### Dependence of the maximum zone-centre phonon frequency without LO shift of Zn2TeS (R3m) on biaxial strain in the (0001) plane

The aim is the biaxial strain in the (0001) plane giving Zn2TeS (R3m) a maximum zone-centre phonon frequency without LO shift of 413.2 cm⁻¹, within 1.0 cm⁻¹, found by Stillinger-Weber calculations in LAMMPS 22 Jul 2025. Values exist only at -1.6, -0.8, 0, +0.8 and +1.6 %, with no intermediate settings.

At -1.6 % the result is 429.2 cm⁻¹. A value above the target at the outermost setting leaves settings on one side only. The next, -0.8 %, yields 424.2 cm⁻¹. By a straight line through the two latest runs, the target lies at about +0.96 %, so +0.8 % is next, giving 413.4 cm⁻¹. This is within the tolerance of the target, and the search ends.